Here I looked for the strain along [010] under uniaxial stress that gives BiSbO4 (Cmmm) a band gap of 1.79 eV, allowing a deviation of 0.01 eV. All runs used G0W0@PBE in VASP 6.6.1. The structures were not relaxed with the same method. That step had been done with PBE beforehand. One thing to be aware of is that the setting cannot be varied freely. Runs are possible at 0, +0.8, +1.6 and +2.4 % and at no other values.

The first run, at 0 %, gives 1.70 eV. Starting at an extreme setting has a useful consequence here: the value was too low, so every remaining candidate lies on the same side. The next run used +0.8 % and returned 1.73 eV. The last two points, joined by a straight line, hit the target at about +2.40 %. The nearest setting to that is +2.4 %, which comes out at 1.79 eV. This result is within the tolerance, which ends the search.